We want the biaxial strain in the (001) plane at which B2AsN (P-4m2) has a volume per atom of 9.551 Å³. A deviation of up to 0.010 Å³ is acceptable. The calculations use PBEsol in the unnamed code. Runs are possible only at the settings 0, +0.5, +1 and +1.5 %.

Start with a run at 0 %. This gives 9.410 Å³.

Physics helps here: stretching a crystal usually gives it more volume. The current value is too low. So we move to +1 %. Its result is 9.557 Å³. At +1 % we obtain 9.557 Å³. This lies within the tolerance, so the answer is +1 %. The search used two runs.